A bulk modulus of 207.75 GPa, within 6.00 GPa, is sought among 10 crystals of two elements. Candidates are calculated one after another with vdW-DF2 in SIESTA.

The mean nearest-neighbour distance of every candidate is known from earlier calculations. It is listed in the following table.

```
candidate           mean nearest-neighbour distance (Å)
RbCl (rock salt)                                 3.3086
Li3Zn (Fm-3m)                                    2.7443
NaCl (rock salt)                                 2.8488
Li3Ag (Fm-3m)                                    2.7932
Li3Cd (Fm-3m)                                    2.8611
CaTe (zinc blende)                               3.0818
AlN (rock salt)                                  2.0756
KCl (rock salt)                                  3.1623
CsCl (rock salt)                                 3.4690
ScN (rock salt)                                  2.2979
```

Among crystals of two elements, a larger mean nearest-neighbour distance mostly goes with a lower bulk modulus, according to earlier results. The search made use of this.

The first calculation, for ScN, gives 176.47 GPa.

The result is below the target. So the next candidate has a smaller mean nearest-neighbour distance: AlN, at 2.0756 Å. It gives 209.51 GPa.

This crystal is therefore the one sought.